Among 11 crystals of space group C2 that contain phosphorus, a crystal with a band gap of 1.08 eV, within 0.08 eV, was sought. Candidates were calculated one after another with HSE06 in VASP 6.6.1. The crystal structures had been relaxed with r2SCAN before these calculations were made.

The table below gives the mean atomic mass of every candidate, which was known beforehand.

| candidate | mean atomic mass (u) |
|---|---|
| Mg2Ge2AsP3 | 45.21 |
| Cd2Ge2AsP3 | 67.24 |
| In5As3P2 | 86.08 |
| AlGa2In2P5 | 55.09 |
| Zn3CuSiSn3P8 | 55.73 |
| CdHgAs2P2 | 87.47 |
| Cd4P6ICl | 66.49 |
| Zn2Sn2SbP3 | 72.86 |
| Sc2In2P3F3 | 46.95 |
| Cu2Ag4AsPSe8 | 81.01 |
| Nb3AsP2 | 69.26 |

Earlier results for crystals of space group C2 that contain phosphorus showed that those with a higher mean atomic mass mostly had a smaller band gap, and this guided the choice of candidates.

1. The search began with AlGa2In2P5, which gave 2.18 eV.
2. As the result lay above the target, Cu2Ag4AsPSe8 was taken next for its higher mean atomic mass of 81.01 u, and it gave 0.76 eV.
3. A straight line through the last two results placed the target at a mean atomic mass of about 75.17 u. Of the remaining candidates, Zn2Sn2SbP3 came nearest, with 72.86 u, and gave 1.06 eV.

It was thus the crystal the search had aimed at, and no further candidates were examined.